To identify a crystal with a density of 5.11 g/cm³ (tolerance 0.10 g/cm³) among 13 crystals that contain germanium, MACE-MPA-0+D3(BJ) calculations were run in MACE for one candidate at a time. For all candidates, the mean atomic mass had been determined previously. The values are listed below.

| candidate | mean atomic mass (u) |
|---|---|
| Hg2GeSnAsP3 (P1) | 95.05 |
| HfGeSn2O8 (P2/m) | 51.38 |
| GeSnO4 (I4_1md) | 42.56 |
| Ge5Sn3 (Pm) | 89.91 |
| GePbAs2 (Cm) | 107.42 |
| In2Ge2O7 (Fd-3m) | 44.26 |
| Si2GeN4 (P2_1/m) | 26.40 |
| TiGeO4 (Cmmm) | 30.75 |
| ZnCu2GeTe4 (I-4) | 96.94 |
| ZrSi4GeO12 (C2) | 26.01 |
| Zr3GeO8 (Amm2) | 39.52 |
| ZrTiNi2Ge2 (P-4m2) | 66.96 |
| Ti4Ni4Si3Ge (P-43m) | 48.59 |

For crystals that contain germanium, previous results indicated that a higher mean atomic mass was mostly accompanied by a higher density. This trend was used to choose the next candidate. A first calculation for Ti4Ni4Si3Ge yielded a density of 5.74 g/cm³. Since the value exceeded the target, the next candidate had a lower mean atomic mass. This was TiGeO4 (30.75 u), which gave 5.10 g/cm³. This value agreed with the target of 5.11 g/cm³ within the tolerance, and the crystal was taken as the one sought.